Finding the pressure that gives ScAlGaInAs4 (Pm) the wanted lattice parameter c

To find the pressure that brings the lattice parameter c of ScAlGaInAs4 (Pm) to 7.296 Å, within a tolerance of 0.003 Å, a sequence of r2SCAN calculations was run with VASP. Only the settings 0, 0.5, 1 and 2 GPa are accessible to the calculations, which restricts the comparison to these points.

The search begins at 0.5 GPa, where the result is 7.278 Å. The result so far was too low, and since pressure usually shortens the lattice parameters, the next run used 0 GPa, which gave 7.294 Å. The result is therefore close enough to the target, and the search concluded after two runs.